## The maximum atomic spin moment of crystals that contain aluminium and the choice of a candidate

Here the task is to find, among 9 crystals that contain aluminium, a crystal with a maximum atomic spin moment of 2.89 μB, within 0.20 μB. The maximum atomic spin moment is calculated in VASP with PBE+U, candidate by candidate. For each candidate the volume per atom is already known from earlier work of this kind and appears in the table that follows.

```
candidate             volume per atom (Å³)
Ba2Al3NiO8 (P2_1)                     15.5
Gd5Al2Ru3 (I2_13)                     23.0
GdAl4Ga4Cu4 (I4/mmm)                  15.7
Al7FeSb4O18 (P2)                      12.3
SrMn2Al2O7 (C2/c)                     14.6
GdAl9Co2 (P6/mmm)                     17.1
Gd2Al6PtSi4 (R-3m)                    19.8
Eu5Al2Ru3 (I2_13)                     25.5
CrAlCd2O5 (Ima2)                      12.0
```

The choice of candidates rests on earlier results for crystals that contain aluminium: in these, a larger volume per atom usually comes with a larger maximum atomic spin moment.

1. The calculation for the first candidate, Eu5Al2Ru3, yields 6.78 μB.
2. The value exceeds the target, so the search moves to a smaller volume per atom, taking GdAl9Co2 (17.1 Å³). Its result is 7.00 μB.
3. With GdAl9Co2, the value moved away from the target instead of toward it. Evidently the volume per atom is not the only factor, and the search goes on. Since the value is too high, CrAlCd2O5 is chosen next for its smaller volume per atom of 12.0 Å³. It yields 2.91 μB.

This crystal is therefore the one sought, and the search ends.